Target: a minimum direct gap of 0.6 eV within 0.1 eV, among 8 crystals of space group P-3m1. Each candidate is calculated in turn with PBE in CP2K. Geometries come from a relaxation with PBE+D3(BJ). The candidates with their known mean atomic mass:

```
candidate  mean atomic mass (u)
TiSb2H2O6                  35.4
Hf3TiS8                    70.0
ZrMo2O8                    37.4
TiSn2S6                    53.1
ZrTiO4                     33.8
Hf3SnO8                    65.2
ZrSnSe4                    87.6
Hf5Se8S2                  105.9
```

Among crystals of space group P-3m1, those with a higher mean atomic mass have mostly had a smaller minimum direct gap in earlier results, which guides the search. TiSb2H2O6 first. Its minimum direct gap comes out as 2.3 eV. The value is above the target, so the next candidate has a higher mean atomic mass. This is Hf3TiS8 (70.0 u), which gives 0.5 eV. This crystal is the one looked for, and the search ends here.